This search covers 14 crystals that contain silicon and targets a volume per atom of 9.950 Å³ within 0.300 Å³. The volume per atom is calculated for each candidate in turn, with PBEsol in Quantum ESPRESSO.

We list the known mean atomic mass for each candidate here.

| candidate | structure | mean atomic mass (u) |
|---|---|---|
| Pd4Si3Ge | R3 | 72.82 |
| LaCu2Si | R-3m | 73.52 |
| BaSc2Si2O8 | P-3 | 31.65 |
| HfTi3Si4 | Pmmm | 54.30 |
| Ti4Ni4Si3Ge | Pm | 48.59 |
| ZrCo2Si2 | I4/mmm | 53.05 |
| ZrHfTi4V2Si8 | Cmmm | 49.23 |
| Co2NiRuSi8 | R3m | 41.86 |
| ZrSi3Ge2N8 | R-3m | 30.91 |
| MgZnSiO4 | Imma | 25.97 |
| CoNiSi2Ge2 | R-3m | 53.18 |
| TiMoSi | P3m1 | 57.30 |
| WSi2SnO8 | I-4m2 | 40.56 |
| SiPbC2 | P-4m2 | 64.83 |

In earlier results for crystals that contain silicon, candidates with a higher mean atomic mass were mostly those with a larger volume per atom. This informs which one we try next.

The first candidate is Co2NiRuSi8, with a volume per atom of 13.127 Å³.

To bring the value down, the search moves to a lower mean atomic mass and takes MgZnSiO4 (25.97 u), which gives 9.560 Å³.

Fitting a straight line to the last two results gives a mean atomic mass near 27.71 u. Running ZrSi3Ge2N8, at 30.91 u, yields 9.750 Å³.

That matches the target of 9.950 Å³, so this is the crystal sought.